At which pressure does the lattice parameter c of KTaSO2 (P4/mmm) reach 4.6244 Å, within 0.0200 Å? This is answered with SevenNet-l3i5 calculations in SevenNet. Possible runs are restricted to the settings 0, 5, 10, 15 and 20 GPa.

Starting at 0 GPa, the value comes out as 4.9317 Å. So far the result is too high. From physics we know that pressure usually shortens the lattice parameters. Following that, the next run is at 5 GPa, which gives 4.8336 Å. A straight line through the last two runs reaches the target at about 15.7 GPa. The nearest available setting is 15 GPa, which gives 4.6769 Å. A linear estimate through the two latest runs points to about 18.4 GPa. Taking the nearest setting, 20 GPa, we obtain 4.6132 Å. This is within the tolerance, so the search stops here.